Biaxial strain in the (001) plane and the volume per atom of Zr3Nb3C2N4 (P4mm)

Calculations with PBE in VASP were used to find at which biaxial strain in the (001) plane the volume per atom of Zr3Nb3C2N4 (P4mm) came to 12.2 Å³, within 0.1 Å³. Only -1.5, 0, +1.5 and +3 % were available as settings for the runs.

The starting point was 0 %, where the value came out as 11.6 Å³. The value so far was too low. Since stretching a crystal usually gives it more volume, the next run used +1.5 %, which gave 11.9 Å³. A straight line through the last two runs reached the target at about +3.0 %. The nearest available setting was +3 %, which gave 12.2 Å³. This met the target within the tolerance. In all, three runs were made.